PBEsol calculations in GPAW 26.7.0 are used to find the thickness of a film with (0001) faces at which the density of states near the Fermi level of VAlO3 (R-3) equals 0.739 states/eV per atom to within 0.010 states/eV per atom. Runs are available at 4.5, 9.1, 13.6 and 18.2 Å and at no other settings.

The first run, at 18.2 Å, gives 0.644 states/eV per atom. With the starting setting at the edge of what is available and its result below the target, the search can only proceed in one direction. It moves to 9.1 Å, where the calculation returns 0.746 states/eV per atom. This is within the tolerance, so the search is complete.